To find the biaxial strain in the (010) plane that brings the mean nearest-neighbour distance of AlGa2As2P (Imm2) to 2.425 Å (within 0.002 Å), I ran a series of GFN1-xTB calculations with tblite 0.8.0. You can't pick an arbitrary value here. Runs are possible only at -3, -2, -1 and 0 %.

The first run, at 0 %, gives 2.435 Å. The value so far is too high. Since stretching a crystal usually moves its atoms apart, the next setting to try is −2 %, and that gives 2.412 Å. Fitting a straight line to the last two runs suggests −0.9 %. The closest setting on offer is −1 %, and the result is 2.424 Å. The result is within the tolerance around the target, which ends the search after three runs.